We want the share of O replaced by N that brings the gap between filled and empty levels of CdSnO3 (C2/m) to 0.058 eV, allowing 0.020 eV either way. Calculations with PBEsol in VASP 6.6.1 settle this. The workflow supports runs at 0, 5.56, 8.33 and 16.67 % and at no other settings.

We start at 16.67 %, which gives 0.000 eV. A first run at the outermost setting gave a value that was too low. The only way to go from there is toward the other end, so we tried 8.33 % next and got 0.053 eV. That falls within the tolerance, which finishes the search after two runs.